Share of Sr replaced by Li as a means of setting the lattice parameter a of Sr (bcc)

Using GPAW at the PBEsol level, we search for the share of Sr replaced by Li at which the lattice parameter a of Sr (bcc) equals 3.932 Å within 0.060 Å. Runs could be performed exclusively at 0, 25, 50, 75 and 100 %, and no intermediate settings were considered.

A first calculation is made at 25 %, giving 4.499 Å.

The value lies above the target. To establish the direction of change, a second run at 50 % is made, giving 4.189 Å.

The straight line through the preceding two runs meets the target at roughly 71 %. At the nearest available setting, 75 %, the result is 3.895 Å.

With this result inside the tolerance, the search is complete after three runs in total.